**Tuning the mean nearest-neighbour distance of SnPbO3 (I4/mcm) through the biaxial strain in the (001) plane**

To find the biaxial strain in the (001) plane at which SnPbO3 (I4/mcm) has a mean nearest-neighbour distance of 2.181 Å, within 0.001 Å, a series of PBEsol calculations was run in Quantum ESPRESSO. Runs can be performed at -1.5, -0.75, 0, +0.75 and +1.5 %, and at no settings in between.

The search begins at 0 %, with a result of 2.175 Å. At this point the result is too low. It is known that stretching a crystal usually moves its atoms apart. This points the search toward +0.75 %, where the value is 2.179 Å. The result moved toward the target without reaching it, and we continue to +1.5 %, which yields 2.181 Å. The value is close enough to the target, and the search ends after three runs.